A crystal with an elastic constant C12 of 127.09 GPa (tolerance 2.00 GPa) is sought among 16 crystals of space group P-43m. Each candidate is calculated in turn, using PBEsol in SIESTA. The volume per atom of each candidate, taken from earlier calculations, is listed below.

```
candidate   volume per atom (Å³)
Zn3CdTe4                    30.4
Mg4TeSe3                    28.4
NaLi4Ag3S4                  17.8
Zn4TeSe3                    24.3
Cu3AsSe4                    21.5
In4SbAs3                    30.1
Ge3C5                       10.3
NbAu3Se4                    27.7
Si5Ge3                      21.4
In4Sb3P                     32.5
Ge3As4                      23.3
Cu3PSe4                     20.6
Ge3Sn5                      30.7
Ge7C                        20.2
NaAg3I4                     36.4
Sn3As4                      27.5
```

For crystals of space group P-43m, a larger volume per atom has mostly been found together with a lower elastic constant C12 in earlier results. The next candidate was selected on this basis.

The first candidate is Si5Ge3. Its elastic constant C12 comes out as 52.86 GPa. Too low. Next is Ge3C5, whose volume per atom is smaller (10.3 Å³). Result: 128.01 GPa. This result meets the target of 127.09 GPa, so the crystal sought has been found, after two runs.